# Selecting among crystals that contain cobalt by volume per atom

This part of the data set looks for a crystal among 12 crystals that contain cobalt whose volume per atom is 16.341 Å³, to within 0.300 Å³. Candidates are calculated one after the other with PET-OMat-S in UPET 0.3.1. For every candidate, the mean atomic mass is known in advance and is listed in the following table.

| candidate | structure | mean atomic mass (u) |
|---|---|---|
| AlCo2Ni | C2/m | 51 |
| CoNi2Sn2S2 | C2/m | 68 |
| Co5Ni3SiGe3 | P3m1 | 60 |
| Fe3CoB4 | Imm2 | 34 |
| CoIr2Ru3 | P-3m1 | 124 |
| CoNi2Cu2Rh | Pmm2 | 68 |
| InCo3AgBi | P-6m2 | 101 |
| La2CoPdSi4 | Amm2 | 69 |
| LaCoPb2 | Cmcm | 153 |
| Al2CoCu | P-6m2 | 44 |
| CoRh | R-3m | 81 |
| FeCo | P2_1/m | 57 |

Earlier results for crystals that contain cobalt show that those with a higher mean atomic mass mostly have a larger volume per atom, and this guided the choice of candidates.

Calculating AlCo2Ni first yields a volume per atom of 11.388 Å³. Since the value lies below the target, the search moves to a higher mean atomic mass and takes CoRh (81 u), which yields 12.731 Å³. The value falls short, so InCo3AgBi is calculated next, as its mean atomic mass of 101 u is higher. This gives 16.521 Å³. With this the search ended, since this crystal meets the target of 16.341 Å³, after three runs in total.